For K2S (antifluorite), the pressure is sought at which the volume per atom comes to 32.772 Å³, with a tolerance of 0.300 Å³. Each run uses PBEsol as implemented in Quantum ESPRESSO 7.5. The available runs are restricted to the settings 0, 2, 4, 6 and 8 GPa.

The initial run is made at 8 GPa and gives 25.815 Å³.

The last value was too low. Because pressure lowers the volume per atom, the search continued at 6 GPa, where the value is 26.923 Å³.

The direction of the last step was correct, but the target was not reached. Continuing to 4 GPa gives 28.269 Å³.

Moving further in the same direction, to 0 GPa, gives 32.563 Å³, since the previous step was insufficient.

This lies within the tolerance, and the search is complete after four runs.